# Setting the volume per atom of KSrHfBiO6 (F-43m) by adjusting the biaxial strain in the (001) plane

Which biaxial strain in the (001) plane brings the volume per atom of KSrHfBiO6 (F-43m) to 14.81 Å³, within 0.03 Å³? vdW-DF-cx calculations in SIESTA 5.4.2 give the answer. Settings are limited to 0, +0.75, +1.5 and +2.25 %.

A first run at +0.75 % yields 14.61 Å³. The value so far is too low. Since stretching a crystal usually gives it more volume, the next run uses +2.25 %, which gives 14.98 Å³. From the last two runs, a straight line points to about +1.56 %. Running at the nearest setting, +1.5 %, gives 14.79 Å³. The result is within tolerance, which ends the search after three runs.

Below are all runs from this page, in the order they were made.

```
strain (%),volume per atom (Å³)
0.75,14.61
2.25,14.98
1.5,14.79
```